The biaxial strain in the (0001) plane is sought at which TiSn3S8 (R-3m) has a density of 3.80 g/cm³ within 0.01 g/cm³. Each run is a SevenNet-l3i5 calculation in SevenNet. The accessible settings are limited to 0, +0.75, +1.5 and +2.25 %.

A first run at 0 % yields 3.89 g/cm³.

With the value too high and given that stretching a crystal usually lowers its density, the next run uses +0.75 %. It gives 3.85 g/cm³.

The last two runs, joined by a straight line, reach the target at about +1.69 %. The run at +1.5 %, the nearest setting, yields 3.80 g/cm³.

The target 3.80 g/cm³ is met within the tolerance, which ends the search after three runs.